At which biaxial strain in the (0001) plane does the Fermi velocity of NiPdO2 (R-3m) come to 3.94 ×10⁵ m/s, within a tolerance of 0.01 ×10⁵ m/s? This is established through calculations with HSE06 using the unnamed plane-wave code. Results can be obtained at -1, -0.5, 0, +0.5 and +1 %, and at no other settings.

The search begins at 0 %, where the result is 3.87 ×10⁵ m/s. The value falls short of the target, but one run gives no indication of the direction to take. A second run at -1 % gives 3.94 ×10⁵ m/s. This value lies within the tolerance, and the search concludes.